### Crystals that contain mercury: finding a crystal by its effective electron mass

Which of these 14 crystals that contain mercury reaches an effective electron mass of 0.48 mₑ? A miss of up to 0.01 mₑ is allowed. We compute the effective electron mass of one candidate after another, using r2SCAN+rVV10 in the unnamed code.

Below is the minimum direct gap for each candidate. These values come from earlier calculations.

```
candidate	minimum direct gap (eV)
HgPbTe2 (P3m1)	0.8
Hg2Pb2SeS3 (R3m)	1.0
Be3HgO4 (I-42m)	2.3
HgSO4 (F-43m)	2.5
HgPbS2 (P3m1)	1.1
MgHgI4 (P-4m2)	2.1
Cd4HgS5 (Imm2)	1.1
HgPbI4 (R-3m)	1.9
Zn2HgTe3 (P1)	0.7
Zn2HgS3 (P1)	1.4
HgSnPb4S6 (P-3m1)	0.5
ZnHgI4 (P-4m2)	2.0
Zn2HgSe3 (P1)	0.9
Ca3HgO4 (P4/mmm)	1.4
```

Earlier results for crystals that contain mercury show a pattern. Those with a larger minimum direct gap mostly have a larger effective electron mass. This guides our choice.

The first candidate is Ca3HgO4. Its effective electron mass comes out at 0.35 mₑ. Too low. The next candidate should have a larger minimum direct gap. We take MgHgI4 (2.1 eV), which gives 0.37 mₑ. This is below the target. Next comes HgSO4, whose minimum direct gap is larger: 2.5 eV. It gives 0.48 mₑ. That is the crystal we wanted. It took three runs.